Using SCAN in VASP 6.6.1, we calculate the effective hole mass of one candidate after another from 10 crystals that contain gallium until one comes within 0.030 mₑ of 0.449 mₑ. The crystal structures had been relaxed beforehand with another method, PBEsol.

For each candidate, the minimum direct gap is already known from previous calculations. These values are collected below.

```
candidate,structure,minimum direct gap (eV)
Al2GaIn2Sb5,Cm,0.503
ScGaInN3,P3m1,2.229
Sc3GaIn3N7,R3m,1.335
Al2GaN3,P3m1,3.372
YGa2InO6,P-3m1,2.724
AlGa5As6,P31m,0.861
NbGaPb2O6,P4/mmm,1.547
GaInSeS,Pmn2_1,1.700
LuAlGa2O6,Cm,3.770
Al2GaIn2P5,Cm,2.103
```

Within crystals that contain gallium, earlier calculations suggest that a larger minimum direct gap usually comes with a larger effective hole mass. That tendency guides which candidate is tried next. The first candidate is YGa2InO6, whose effective hole mass comes out as 2.027 mₑ. As the result lies above the target, the next choice is Al2GaIn2Sb5, with a smaller minimum direct gap of 0.503 eV. It gives 0.079 mₑ. Assuming a straight line through the last two results gives an estimated minimum direct gap of 0.925 eV. Of the candidates still open, AlGa5As6, with 0.861 eV, is closest. It gives 0.143 mₑ. The last two results, taken on a straight line, point to a minimum direct gap of about 2.573 eV. We therefore take ScGaInN3, whose minimum direct gap of 2.229 eV is nearest, and obtain 0.646 mₑ. From the last two results, a straight line suggests a minimum direct gap of about 1.693 eV. The remaining candidate closest to this is GaInSeS (1.700 eV), giving 0.434 mₑ. This crystal is therefore the one we were looking for, and no further candidates need checking.